## Tuning the band gap of WSeS (single layer) by strain along a shortest lattice vector under uniaxial stress

Calculations with WC in ABINIT 10.8.3 were used to locate the strain along a shortest lattice vector under uniaxial stress at which the band gap of WSeS (single layer) came to 1.546 eV, within 0.010 eV. The calculations were carried out on structures relaxed with r2SCAN. Only the settings 0, +1, +2 and +4 % were available for the calculations.

We started at +4 % and obtained 1.360 eV. An extreme setting was used first, and its result was too low. This left settings on one side only. Of these, +2 % was calculated next, with a result of 1.547 eV.

The target of 1.546 eV was thus met within the tolerance, and no further runs were made. Interpolating between the runs gave about +2.01 % as the setting for exactly 1.546 eV.